This search goes through 11 crystals of space group Cmcm to find one with a volume per atom of 11.9 Å³, within 0.7 Å³. The volume per atom is calculated with PBE in VASP, one candidate at a time. As a starting point, the known mean atomic mass of every candidate is listed in the table below.

| candidate | mean atomic mass (u) |
|---|---|
| SrHf2O5 | 66 |
| CdTe | 120 |
| NaH | 12 |
| KPd | 73 |
| Sn2PbS3 | 90 |
| SiC | 20 |
| AgBiSCl2 | 84 |
| InAs | 95 |
| La2Zn5Si | 79 |
| ZrPd2Se5 | 87 |
| BiS | 121 |

For crystals of space group Cmcm, earlier results show a common pattern: when the mean atomic mass is higher, the volume per atom is mostly larger as well. Let's use that to pick candidates.

As a first try, InAs gives 24.2 Å³.

Because the result is too high, we choose SiC, whose mean atomic mass of 20 u is lower. Its result is 10.1 Å³.

Because the result is too low, we choose SrHf2O5, whose mean atomic mass of 66 u is higher. Its result is 15.5 Å³.

So far the search has not found a match. From the results and the rule that guided the search, the crystal we want should have a mean atomic mass between 20 u and 66 u, yet none of the remaining candidates falls in that range. The closest result came from SiC, with 10.1 Å³.